## The minimum direct gap of crystals of three elements and a search for a set value

Goal: a minimum direct gap of 1.036 eV, within 0.100 eV, among 12 crystals of three elements. Candidates are calculated singly with vdW-DF-C09 in SIESTA. All calculations start from structures that had been relaxed with PBE. Each candidate comes with its mean atomic mass, which is already known:

```json
[
  {"candidate": "YNbO4 (Cmmm)", "mean atomic mass (u)": 40.97},
  {"candidate": "SiGeO4 (P2/c)", "mean atomic mass (u)": 27.45},
  {"candidate": "SnPb2Se3 (P-3m1)", "mean atomic mass (u)": 128.34},
  {"candidate": "BaTiO3 (P6_3/mmc)", "mean atomic mass (u)": 46.64},
  {"candidate": "ZrTiO4 (P2/c)", "mean atomic mass (u)": 33.85},
  {"candidate": "Rb2SnF6 (P-3m1)", "mean atomic mass (u)": 44.85},
  {"candidate": "TaBiO4 (P-4m2)", "mean atomic mass (u)": 75.65},
  {"candidate": "WMoO6 (Cmm2)", "mean atomic mass (u)": 46.97},
  {"candidate": "TiSiC2 (P3m1)", "mean atomic mass (u)": 24.99},
  {"candidate": "ZrSi3O8 (R3m)", "mean atomic mass (u)": 25.29},
  {"candidate": "ZnSiO3 (Ibam)", "mean atomic mass (u)": 28.29},
  {"candidate": "TiWO5 (Pmn2_1)", "mean atomic mass (u)": 44.53}
]
```

Earlier results hold a useful trend for crystals of three elements. Their minimum direct gaps mostly fall as their mean atomic masses rise, so a higher mean atomic mass points to a smaller minimum direct gap, and this guides the choice.

1. First comes BaTiO3, whose minimum direct gap is 1.753 eV.
2. The result is too high. With a higher mean atomic mass of 46.97 u, WMoO6 is next and gives 1.011 eV.

This crystal is the one sought, and the search ends.